We ask at which strain along [001] under uniaxial stress the band gap of BaTiO3 (Amm2) reaches 3.56 eV, within 0.01 eV, and answer this with calculations using HSE06 in PySCF. The crystal structures rest on a relaxation with PBEsol, carried out before the present calculations. Only the settings -1.5, -0.75, 0, +0.75 and +1.5 % enter the calculations, so the answer must come from among them.

A first run at 0 % returns 3.51 eV. This is too low, and a single run does not show which way to go, so a second run follows at -0.75 %. It gives 3.45 eV.

From the last two runs, a linear estimate gives about +0.63 %. The nearest setting we can use is +0.75 %, which yields 3.56 eV. This is within the tolerance of the target value, so the search ends.